## Selecting from crystals of space group P-3m1 by longitudinal speed of sound

We search 8 crystals of space group P-3m1 for one with a longitudinal speed of sound of 5.0 km/s (to within 0.2 km/s), calculating candidates one by one with LDA in VASP 6.6.1.

Earlier calculations provide the following volumes per atom for the candidates.

\begin{tabular}{lr}
\hline
candidate & volume per atom (Å³) \\
\hline
MgBe2N2 & 7.4 \\
CaBe2As2 & 16.8 \\
MgBe2P2 & 13.8 \\
Sc2VN3 & 9.8 \\
MgBe2As2 & 15.3 \\
Y3Mg2Tl & 25.2 \\
ScInCu2O4 & 12.7 \\
CoAgSb2 & 19.0 \\
\hline
\end{tabular}

Earlier results for crystals of space group P-3m1 show that those with a larger volume per atom mostly have a lower longitudinal speed of sound, which guides our choice among them. The first candidate is MgBe2P2, with a longitudinal speed of sound of 8.5 km/s. To bring the value down, the search moves to a larger volume per atom and takes CoAgSb2 (19.0 Å³), which gives 4.3 km/s. Drawing a straight line through the latest two results gives a volume per atom of about 18.1 Å³. We calculate CaBe2As2 (16.8 Å³) and obtain 6.0 km/s. We stop the search after three runs. Our results indicate a volume per atom in the range from 16.8 Å³ to 19.0 Å³ for the wanted crystal, aiming at 5.0 km/s. None of the candidates not yet tried falls within this window. CoAgSb2's result, 4.3 km/s, came closest.